This section looks for a crystal among 10 crystals that contain zinc whose maximum zone-centre phonon frequency without LO shift is 259.60 cm⁻¹, give or take 20.00 cm⁻¹. Candidates are calculated one by one with SevenNet-0 in SevenNet 0.13.0. The table below summarizes what earlier calculations give for the bulk modulus of each candidate.

| candidate | bulk modulus (GPa) |
|---|---|
| MgZnHg2Te4 (Pmm2) | 37 |
| ZnTe (zinc blende) | 43 |
| ZnO (wurtzite) | 134 |
| MgZnSn4O10 (Amm2) | 133 |
| Zn4Te3Se (Pm-3m) | 54 |
| Mg3Zn2CdO6 (Pm) | 113 |
| ZnAgAsO4 (I-4) | 46 |
| Zn2In2CdO6 (R3m) | 127 |
| ZnS (wurtzite) | 70 |
| Mn2ZnNi (P4/mmm) | 125 |

Among crystals that contain zinc, earlier results indicate that the bulk modulus and the maximum zone-centre phonon frequency without LO shift tend to rise together. This is used to guide the choice.

1. Our first calculation, for Mg3Zn2CdO6, yields 569.21 cm⁻¹.
2. Since the result is above the target, the next candidate should have a lower bulk modulus. We pick Zn4Te3Se (54 GPa), which gives 133.26 cm⁻¹.
3. From a linear estimate based on the last two results, the target lies at a bulk modulus of about 71 GPa. Among those left, ZnS is nearest (70 GPa) and gives 296.73 cm⁻¹.

Where does this leave the search? Judging by the results and the rule used to choose candidates, the wanted bulk modulus lies between 54 GPa and 70 GPa. None of the remaining candidates sits in that window, so the search ends after three runs. The best we found was 296.73 cm⁻¹ for ZnS.